The net spin moment per atom of V3Fe3Sn2 (P-6m2) as a function of strain along [0001] under uniaxial stress, with a search for a target value

The question is which strain along [0001] under uniaxial stress brings the net spin moment per atom of V3Fe3Sn2 (P-6m2) to 0.78 μB within 0.01 μB. I calculate this with PBE in GPAW. I could only run the calculations at 0, +1.5, +3 and +4.5 %.

At 0 %, the first result is 0.69 μB.
The first run uses the setting at one end of the range and gives a value that is too low. Only settings on one side remain, so +1.5 % comes next. It gives 0.72 μB.
A linear estimate gives about +4.5 %. The nearest setting to that is +4.5 %, where the result is 0.78 μB.
This result is within the tolerance, which ends the search after three runs.